**Share of Ga replaced by In as a control parameter for the band gap of AlGa3O6 (R3)**

Calculations at the vdW-DF-cx level with SIESTA were used to find the share of Ga replaced by In for which the band gap of AlGa3O6 (R3) equals 2.150 eV to within 0.080 eV. Prior to these calculations, all structures were relaxed at the PBEsol level. Only the settings 0, 33.3, 66.7 and 100 % could be sampled in the calculations.

At 0 %, a value of 3.294 eV was obtained. The first run sat at the edge of the available settings and exceeded the target. The search therefore moved inward to 66.7 %, where the result was 2.129 eV. This is within the tolerance, and the search was therefore ended.